Task: find the biaxial strain in its plane at which the film height of PtSn2Se2S4 (single layer) reaches 3.00 Å, within 0.01 Å. Calculations use PBEsol in SIESTA. The run grid is fixed at -1.6, -0.8, 0, +0.8 and +1.6 %. Points between these settings cannot be run.

Start at 0 %. Result: 3.04 Å. Too high. The direction is not yet known. A probe at -0.8 % gives 3.07 Å. The last two points, joined by a straight line, hit the target near +1.07 %. Next run: +0.8 %. Result: 3.02 Å. A linear estimate puts the target near +1.44 %. The run at +1.6 %, the nearest available, gives 3.00 Å. This is within the tolerance. The search ends after four runs.